The task is to find the biaxial strain in the (001) plane that brings the in-plane stress of Li2GaRh (F-43m) to 3.129 GPa within 0.300 GPa. To this end, calculations were performed with PBEsol in VASP 6.6.1. Calculations can be carried out only at the following settings: -3, -1.5, +1.5 and +3 %.

The initial run was made at −1.5 % and produced −1.462 GPa. The value obtained so far is too low. Since more stretching needs more tensile stress, the next run was made at +1.5 %, which gives 1.562 GPa. A straight line through the last two runs reaches the target at about +3.1 %. The nearest available setting is +3 %, which gave 3.026 GPa. The tolerance is met, and the search is accordingly closed.

For reference, all runs reported so far are summarised in the table below, in order of execution.

```
strain (%)  in-plane stress (GPa)
−1.5                       −1.462
1.5                         1.562
3                           3.026
```